# A worked example: setting the band gap of SiC (wurtzite) through the thickness of a hydrogen-capped film with (11-20) faces

Here the aim is to adjust the thickness of a hydrogen-capped film with (11-20) faces until the band gap of SiC (wurtzite) comes within 0.1 eV of 3.1 eV. Each run is a calculation with PBE in GPAW. It should be kept in mind that runs are possible at 4.6, 6.2, 7.7 and 9.3 Å and at no other settings.

We begin at 4.6 Å and obtain 3.7 eV.

Since the first run sat at the edge of the available settings and its value was too high, the remaining settings all lie on one side. Of these, 6.2 Å is tried next and gives 3.4 eV.

The direction was correct, but the target has not yet been reached. Continuing to 9.3 Å, we obtain 2.9 eV.

The runs at 6.2 Å and 9.3 Å lie on either side of the target. We therefore choose 7.7 Å, which lies between them, and obtain 3.1 eV.

Since this value is close enough to the target of 3.1 eV, the search is complete. It took four runs.